I searched for the strain along [001] under uniaxial stress at which the calculated volume per atom of Hf3NbO8 (Pmm2) equals 10.495 Å³ within 0.009 Å³. All runs used PET-OMAD-S in UPET 0.3.1. Only a fixed set of settings could be run, namely -2.25, -1.5, -0.75 and 0 %.

A first run at −0.75 % resulted in 10.622 Å³. It is known that stretching a crystal usually gives it more volume. Because the current value was too high, this pointed to −2.25 % as the next setting, and the run there gave 10.501 Å³. Since this value lies within the tolerance, no further runs were needed, and the search took two runs in total.